# Finding the share of Te replaced by S at which MgCd3Te2Se2 (Pm) reaches a target mean nearest-neighbour distance

The mean nearest-neighbour distance of MgCd3Te2Se2 (Pm) should come to 2.579 Å, within 0.003 Å. Calculations in MACE with MACE-MPA-0+D3(BJ) show at which share of Te replaced by S this happens. Runs are possible only at 0, 25, 50, 75 and 100 %.

The first run, at 50 %, gives 2.585 Å.

This exceeds the target, but one result cannot say which way to move. A second run at 100 % gives 2.540 Å.

The runs at 50 % and 100 % enclose the target. Between them lies 75 %, which gives 2.569 Å.

No setting reaches 2.579 Å within the tolerance. 50 % and 75 % are neighbours, and their results bracket the target, but neither lies within the tolerance. The closest is 50 %, with 2.585 Å. A straight line between the two results reaches 2.579 Å at about 59 %.